The elastic constant C11 of 10 crystals of space group P-43m is calculated one candidate at a time, with PET-OMat-S in UPET 0.3.1, until one comes within 6 GPa of 83 GPa. For each candidate, the formation energy has been determined in earlier calculations:

| candidate | formation energy (eV/atom) |
|---|---|
| Ti3SnC4 | 0.10 |
| Mg3Ag2S4 | -0.88 |
| Mo3SiC4 | 0.42 |
| AlIn3P4 | -0.32 |
| SrLiAl3P4 | -0.58 |
| Mg3Cu3As4 | -0.14 |
| In4Sb3As | -0.13 |
| Mg3Ag2Te4 | -0.59 |
| Ca4GeBr4 | -1.42 |
| Mg3Ag2Se4 | -0.81 |

Among crystals of space group P-43m, earlier calculations indicate that those with a higher formation energy generally also have a higher elastic constant C11, and the selection was made on this basis. The first calculation, for AlIn3P4, yields an elastic constant C11 of 94 GPa. Since the result is too high, SrLiAl3P4 is chosen next for its lower formation energy of -0.58 eV/atom. Its calculated value is 83 GPa. This crystal is therefore the one sought.